At what biaxial strain in the (001) plane does the in-plane stress of SnPb3Se4 (Cmmm) reach 0.178 GPa, within 0.040 GPa? We answer this with CHGNet 0.3.0 calculations in the chgnet package. The settings open to us are limited to -1.5, -0.75, +0.75 and +1.5 %.

At -0.75 % the result is -0.174 GPa. The value so far is too low. Since more stretching needs more tensile stress, the next run uses +1.5 %, which gives 0.385 GPa. A straight line through the last two runs reaches the target at about +0.67 %. The nearest available setting is +0.75 %, which gives 0.188 GPa. This is close enough to 0.178 GPa, and the search ends after three runs.